The question was which of 12 crystals that contain aluminium had a density of 4.376 g/cm³, within 0.200 g/cm³. The density was calculated with PET-OMAD-S in UPET, one candidate at a time. For every candidate, the mean atomic mass had been known beforehand. The values are given below.

| candidate | structure | mean atomic mass (u) |
|---|---|---|
| Al2Ga2SbAs3 | P-4m2 | 67 |
| Al2InAsP2 | P3m1 | 51 |
| BaZrAl2O6 | P4/mmm | 38 |
| Y3Sc2AlN6 | P3m1 | 39 |
| Al2InNi | P2/m | 57 |
| Al2Ga2PN3 | Pm | 33 |
| Al3BAs4 | R3m | 49 |
| AlCu3 | Pm-3n | 54 |
| LaAlAu3Si | P2/m | 131 |
| Al10Sb3As2P5 | Pm | 47 |
| TaNbAl6 | P4/mmm | 54 |
| Al3CuPtRh | Pmmm | 74 |

For crystals that contain aluminium, earlier work had found that the density tended to be higher when the mean atomic mass was higher. This served as a guide in choosing candidates.

1. The first crystal calculated was BaZrAl2O6. Its density came out at 6.035 g/cm³.
2. The result exceeded the target, and a candidate with a lower mean atomic mass was chosen, Al2Ga2PN3 at 33 u. This gave 4.280 g/cm³.

It was thus the crystal that had been looked for, with a result matching the target of 4.376 g/cm³.